Looking through films with (110) faces for a crystal with a given ionisation energy

The task is to find, among 10 films with (110) faces, a crystal with an ionisation energy of 5.124 eV, within 0.200 eV. Each candidate is calculated in turn with PBEsol in Quantum ESPRESSO 7.5. From earlier calculations we already know the band gap of each candidate:

| candidate | crystal structure | film | band gap (eV) |
|---|---|---|---|
| CdSnAs2(110) | I-42d | 4.3 Å | 1.1 |
| Y2Sc2InN5(110) | I4mm | 4.7 Å | 0.6 |
| GaB2As3(110) | Cmc2_1 | 10.7 Å | 0.8 |
| CdTe(110) | zinc blende | 9.2 Å | 1.4 |
| Ca3BN3(110) | P4/mmm | 5.0 Å | 0.9 |
| HfTiO4(110) | Pmc2_1 | 10.7 Å | 3.2 |
| BeSe(110) | zinc blende | 9.1 Å | 2.1 |
| Pb2TeSe(110) | Pmc2_1 | 15.9 Å | 0.3 |
| Y2ScInN4(110) | P4mm | 7.1 Å | 1.0 |
| TaBiO4(110) | I4_1/amd | 10.5 Å | 3.1 |

For films with (110) faces, earlier results suggest a simple guide: a larger band gap usually comes with a higher ionisation energy. The search begins with BeSe(110), which gives 5.993 eV. That is too high, so the next candidate should have a smaller band gap: CdTe(110), with 1.4 eV. It gives 5.258 eV. That lies close enough to 5.124 eV, so this is the crystal the search was meant to find.